So, for TaNb4N5 (R-3m), we're looking for the pressure where the lattice parameter c comes out at 38.309 Å, within 0.040 Å. Each run is a SevenNet-0 calculation in SevenNet 0.13.0. Here the choice is fixed in advance: a run is possible at 0, 4, 8, 12 and 16 GPa and at no other setting.

Starting with 16 GPa, the result is 37.887 Å.

Here is the reasoning. The value is too low, and pressure usually shortens the lattice parameters. Following that, we pick 12 GPa and get 38.014 Å.

A straight line through the last two runs hits the target at about 2.7 GPa. The nearest available setting is 4 GPa, and there we get 38.337 Å.

Close enough to 38.309 Å, and the search ends after three runs.

All the runs just described are collected below, in the order they were carried out.

```
pressure (GPa)   c (Å)
16              37.887
12              38.014
4               38.337
```